Dependence of the mean nearest-neighbour distance of GeSn (zinc blende) on strain along [111] under uniaxial stress

The question is at which strain along [111] under uniaxial stress the mean nearest-neighbour distance of GeSn (zinc blende) comes to 2.6910 Å to within 0.0006 Å. It is answered by calculations with PBE in VASP 6.6.1. Only the settings -1, -0.5, 0, +0.5 and +1 % are available for the calculations.

At -0.5 % the first result is 2.6848 Å.

At this stage the result is too low, and stretching a crystal usually moves its atoms apart. Setting 0 % is therefore run next. It gives 2.6909 Å.

With this result inside the tolerance, the search is concluded.